BiSbTe2S (single layer): the biaxial strain in its plane that gives a chosen minimum direct gap

The question here is the biaxial strain in its plane at which the minimum direct gap of BiSbTe2S (single layer) comes to 1.09 eV, within 0.01 eV. It is answered by calculations with PBE in VASP. Calculations can be done at -1, -0.5, 0, +0.5 and +1 % and at no other setting.

The first run, at 0 %, gives 1.07 eV. The value is too low. Since a single run does not show the direction, a second one follows at -1 % and gives 1.13 eV.

The last two runs, joined by a straight line, point to about -0.33 %. At -0.5 %, the nearest setting available, the result is 1.10 eV. This is within the tolerance, and the search ends.